Search over pressure for Sr2ZrHfO6 (P4/mmm), target lattice parameter a 5.7407 Å within 0.0090 Å, using PET-OMat-S+D3(BJ) in UPET. Choice of setting is restricted to 0, 5, 10 and 20 GPa.

Run 1, at 0 GPa, gives 5.8454 Å.
The value is too high. Since pressure usually shortens the lattice parameters, the next setting is 10 GPa, which gives 5.7400 Å.
That meets the target of 5.7407 Å within tolerance after two runs. Search complete.
An interpolation between runs puts exactly 5.7407 Å at about 9.93 GPa.